I looked for the strain along [0001] under uniaxial stress that gives GaAgO2 (R-3m) a density of 7.47 g/cm³, allowing 0.01 g/cm³ either way. The calculations use LDA in VASP 6.6.1. The available runs cover -0.8, 0, +0.8 and +1.6 % and nothing in between.

My first calculation is at 0 %. It gives 7.53 g/cm³. With the value too high, I used what is known from physics: stretching a crystal usually lowers its density. That pointed me to +0.8 %, and the run gave 7.50 g/cm³. Drawing a straight line through the last two results puts the target at about +1.60 %. At +1.6 %, the nearest setting I can use, the result is 7.47 g/cm³. That is close enough, so no further runs were needed.

Each run discussed in this entry appears in the following table, in the order it was made.

| strain (%) | density (g/cm³) |
|---|---|
| 0 | 7.53 |
| 0.8 | 7.50 |
| 1.6 | 7.47 |